The share of Cd replaced by Zn is sought at which CdS (wurtzite) has a mean nearest-neighbour distance of 2.3879 Å (tolerance 0.0090 Å). Runs are done with PBE in VASP. No settings other than 0, 16.7, 66.7, 83.3 and 100 % can be run.

The first run, at 16.7 %, gives 2.4807 Å.
The result lies above the target. A second run at 66.7 % is made to find the direction and yields 2.3940 Å.
This is within tolerance of the target, and the search ends.